The search covers 9 crystals that contain molybdenum. Goal: a formation energy of -0.6872 eV/atom, within 0.0200 eV/atom. Each candidate is run separately with LDA in CP2K. Earlier calculations give the mean nearest-neighbour distance of each candidate:

```
candidate   structure  mean nearest-neighbour distance (Å)
Mo2TeSe2S          Pm                                2.503
YInMoGeS8       I-4m2                                2.273
MoAs        NiAs type                                2.523
MoSnS4             Cm                                2.421
Mo4Te2SeS5         Pm                                2.449
TiMoSnTe6          Cm                                2.748
ZrMoTe8          P422                                2.842
CoNiMo2          Pmmm                                2.579
MoSe2          P2_1/m                                2.520
```

For crystals that contain molybdenum, a larger mean nearest-neighbour distance has mostly come with a higher formation energy in earlier results, and the choice uses this.

The first candidate is MoAs. Its formation energy comes out as -0.2474 eV/atom. The last result is above the target, so the search moves to a smaller mean nearest-neighbour distance. YInMoGeS8, with 2.273 Å, gives -0.6871 eV/atom. The search ends here, after two runs. This crystal is the one sought.